We want to know at which biaxial strain in the (001) plane the density of Mg2ZnO3 (C2/m) reaches 4.966 g/cm³, within 0.009 g/cm³. We answer this with rigid-ion Morse calculations in LAMMPS. Runs are available at -3, -2, -1 and 0 % and at no other settings.

We begin at 0 % and obtain 4.786 g/cm³.

The value obtained so far is too low. Since stretching a crystal usually lowers its density, the next run uses -1 %, which gives 4.848 g/cm³.

At -3 %, the available setting closest to the linear estimate of -2.9 % from the last two runs, the result is 4.971 g/cm³.

This is within the tolerance, so the search is complete.